Screening crystals of three elements for a given effective hole mass

Using SIESTA with vdW-DF-cx, we calculate the effective hole mass of 13 crystals of three elements one at a time, until one reaches 0.936 mₑ within 0.040 mₑ.

The table below summarizes the band gap of each candidate, taken from earlier calculations.

\begin{tabular}{lr}
\hline
candidate & band gap (eV) \\
\hline
GaInSe2 (P6\_3mc) & 0.3 \\
MgSnN2 (I-42d) & 1.0 \\
GaAlSb2 (Cm) & 0.4 \\
GaSBr (Pmmn) & 1.3 \\
LiVO3 (R-3) & 2.6 \\
ZnAl2S4 (spinel) & 2.5 \\
Cd2TeSe (Cm) & 0.6 \\
Li4AgF5 (I4/mmm) & 0.6 \\
ScAlN2 (R-3m) & 0.8 \\
Al5As4P (R3m) & 1.4 \\
CaZnTe2 (R-3m) & 0.5 \\
MgGeAs2 (Pna2\_1) & 0.6 \\
NaNbSe2 (P6\_3/mmc) & 0.6 \\
\hline
\end{tabular}

In earlier results for crystals of three elements, crystals whose band gap is larger mostly have an effective hole mass that is larger. This gives us a reasonable order in which to try the candidates.

The calculation for GaInSe2 comes first and gives 0.116 mₑ. That lies below the target, so we look for a larger band gap. The choice is Al5As4P, whose band gap is 1.4 eV, and the result is 0.262 mₑ. Since the value is too low, the next candidate should have a larger band gap. We take ZnAl2S4, with 2.5 eV, which gives 0.622 mₑ. We are below the target, and a crystal with a larger band gap comes next: LiVO3, at 2.6 eV. Its result is 1.869 mₑ. At this point the search has found no crystal that fits. The wanted band gap should lie between 2.5 eV and 2.6 eV, as the results and the guiding rule indicate, and no candidate left to try lies in that range. Across four runs, the closest value was 0.622 mₑ, for ZnAl2S4.